## Finding a crystal with a chosen band gap among crystals of space group P2_1

Among 10 crystals of space group P2_1, one with a band gap of 1.58 eV (tolerance 0.20 eV) is sought. Each candidate is calculated separately, r2SCAN in VASP. All geometries come from a prior relaxation with PBEsol.

The table lists the mean atomic mass, known beforehand, for each candidate.

| candidate | mean atomic mass (u) |
|---|---|
| YTaO4 | 56 |
| HfSnS4 | 71 |
| SiGeN2O | 29 |
| Ba2SiGeO6 | 47 |
| NiMoSi2 | 53 |
| NaCaSiHO4 | 20 |
| AlInAsN3 | 43 |
| WMoO6 | 47 |
| CoNiSiGe | 55 |
| HfVO4 | 49 |

For crystals of space group P2_1, earlier results link mean atomic mass and band gap: where the mean atomic mass is higher, the band gap is mostly smaller. This sets the order of the search. The search starts at HfVO4, which gives a band gap of 0.20 eV. Too low, so a crystal with a lower mean atomic mass is next: AlInAsN3 (mean atomic mass 43 u). It gives 1.57 eV. That is within the tolerance around the target of 1.58 eV, so this crystal is the answer. The search took two runs.